The question is which of 12 crystals that contain selenium has a minimum direct gap of 2.36 eV, within 0.08 eV. The minimum direct gap is calculated with HSE03 in VASP 6.6.1, for one candidate at a time. All structures had first been relaxed with r2SCAN+D3(BJ). The table below lists the mean atomic mass of each candidate. These values are already known.

| candidate | structure | mean atomic mass (u) |
|---|---|---|
| Mo4TeSe4S3 | P3m1 | 77 |
| Mo2TeSe3 | Imm2 | 93 |
| MgSe2 | Pa-3 | 61 |
| ZrSe2 | P2_1/c | 83 |
| BiSbTe2Se | P2/m | 133 |
| TiSn2Se2S4 | P3m1 | 63 |
| ScSbTe2Se | R3m | 100 |
| W4TeSe4S3 | P3m1 | 106 |
| W2Mo2TeSe7 | Pm | 103 |
| ZnSe | zinc blende | 72 |
| BiSb3Te5Se | R3m | 129 |
| ZnSe | wurtzite | 72 |

Among crystals that contain selenium, the mean atomic mass and the minimum direct gap mostly move in opposite directions. So a higher mean atomic mass points to a smaller minimum direct gap. This guides the next choice. The search starts with W2Mo2TeSe7. It gives 1.43 eV. This is too low. So the next candidate should have a lower mean atomic mass. It is ZnSe (zinc blende), with a mean atomic mass of 72 u. It gives 2.31 eV. This crystal is the one sought. The search took two runs.